Which of 12 crystals that contain zinc has a band gap of 3.0 eV, within 0.1 eV, was determined by calculating the band gap of the candidates one by one with HSEsol in the unnamed code. All calculations were performed on geometries previously relaxed with PBE. For each candidate, the mean atomic mass is already known and is given in the table below.

```
candidate          mean atomic mass (u)
ZnPtF6 (R-3)                      46.81
ZnCdPbO4 (Pmma)                   64.14
Zn2Cd3S5 (Cm)                     62.83
ZnGa2O4 (spinel)                  38.40
BaCaZnN2 (Cmcm)                   54.16
ZnCdSiO4 (Pmma)                   38.55
CdZnS2 (P3m1)                     60.48
ZnIn2PbO6 (P-6m2)                 59.82
ZnCdGe2O4 (Cm)                    48.38
InGaZnO4 (R3m)                    44.85
ZnGeO3 (C2/m)                     37.20
MgZnSi2O6 (R3)                    24.18
```

The choice of the next candidate was based on earlier results for crystals that contain zinc, according to which a higher mean atomic mass is mostly accompanied by a smaller band gap.

The first candidate was ZnCdPbO4, for which a band gap of 1.0 eV was obtained. Since the value fell short of the target, ZnCdGe2O4, with a lower mean atomic mass of 48.38 u, was calculated next, yielding 1.8 eV. According to a linear estimate, the target corresponded to a mean atomic mass of about 24.74 u. The next candidate was MgZnSi2O6 (24.18 u), which gave 6.2 eV. A straight line through the last two results put the target at a mean atomic mass of about 41.78 u. Of the candidates left, InGaZnO4 came nearest, at 44.85 u, and gave 2.7 eV. The value being below the target, the next candidate was ZnCdSiO4, which has a lower mean atomic mass (38.55 u). It gave 2.6 eV. The value for ZnCdSiO4 runs against the assumed trend and lies further from the target, which shows that more than the mean atomic mass is involved. Further candidates were considered. A crystal with a lower mean atomic mass was required, since the result was too low. For ZnGeO3, with 37.20 u, the calculation yielded 3.0 eV. This crystal is therefore the one that was sought, and the search was ended.